Target: a volume per atom of 31.44 Å³ for TaVS5 (I4mm), within 0.05 Å³. To get there, the pressure is changed and each run is calculated in UPET with PET-OMat-S. We can set up runs at 0, 0.5, 1 and 1.5 GPa and at no other setting.

First run at 0 GPa: 32.15 Å³.

Pressure lowers the volume per atom. With the value too high, that points to 0.5 GPa as the next setting. Result: 31.80 Å³.

On a linear estimate the target lies at about 1.01 GPa. The closest setting that can be run is 1 GPa: 31.46 Å³.

Target reached, and the search ends after three runs.